Finding the shear strain between [1-100] and [0001] that gives GeSnTeS (R3m) a chosen minimum direct gap

Here the shear strain between [1-100] and [0001] serves as the setting to be tuned. The goal is a minimum direct gap of 0.33 eV for GeSnTeS (R3m), within 0.01 eV, as calculated with rev-vdW-DF2 in Quantum ESPRESSO. Runs could be carried out at 0, +1.12, +2.25 and +3.38 % and at no other setting.

The initial setting is 0 %. It gives 0.38 eV. The first run was made at an extreme setting. Its result was too high. This left only the settings on one side as candidates. The next choice was +2.25 %, which gave 0.29 eV.

The last two runs suggest, by a linear estimate, a setting of about +1.2 %. The closest available one is +1.12 %. It gives 0.33 eV. With this result, the target of 0.33 eV is met within the tolerance. The search is complete.